**Searching crystals of space group P4/mmm for a given effective hole mass**

Among 11 crystals of space group P4/mmm I want to find one with an effective hole mass of 0.366 mₑ, within 0.030 mₑ. The effective hole mass is computed with r2SCAN in VASP for one candidate after another. For each candidate the minimum direct gap is already available from earlier calculations. I list them here.

```
candidate  minimum direct gap (eV)
SrHfAl2O6                     3.21
RbKH2                         3.25
CaZrAl2O6                     2.85
CsPbICl2                      1.90
ZrTiSn2O6                     1.94
YScN2                         0.44
CsScNb2O7                     1.92
CsPbIBr2                      1.79
Sr2SeS                        2.76
Cs2YAgI6                      2.06
CsPbIF2                       2.48
```

For crystals of space group P4/mmm, I know from earlier results that the effective hole mass mostly rises with the minimum direct gap. Where I need a larger effective hole mass, I pick a candidate whose minimum direct gap is larger. Starting with RbKH2, I get 1.019 mₑ. That is too high, so I turn to a crystal with a smaller minimum direct gap: CsPbICl2, at 1.90 eV. It gives 0.190 mₑ. A straight line through the last two results puts the target at a minimum direct gap of about 2.19 eV. Of the crystals left, Cs2YAgI6 comes nearest, at 2.06 eV, and it gives 0.425 mₑ. Since the value lies above the target, I choose a crystal with a smaller minimum direct gap. This is ZrTiSn2O6 (1.94 eV), which gives 0.387 mₑ. That is within the tolerance, so this is the crystal I was looking for.